# Solution: the biaxial strain in the (001) plane needed for a given in-plane stress of SnSiO4 (I4_1md)

At which biaxial strain in the (001) plane does the in-plane stress of SnSiO4 (I4_1md) reach 3.0 GPa, within 0.7 GPa? Calculations with MACE-MPA-0 in MACE answer this. Calculations can only be carried out at the following settings: -2.4, -1.2, +1.2 and +2.4 %.

At +2.4 %, the first calculation gives 6.0 GPa.
The value so far is too high. Since more stretching needs more tensile stress, the next setting to try is +1.2 %, which gives 3.3 GPa.
This meets the target of 3.0 GPa within the tolerance, and the search ends.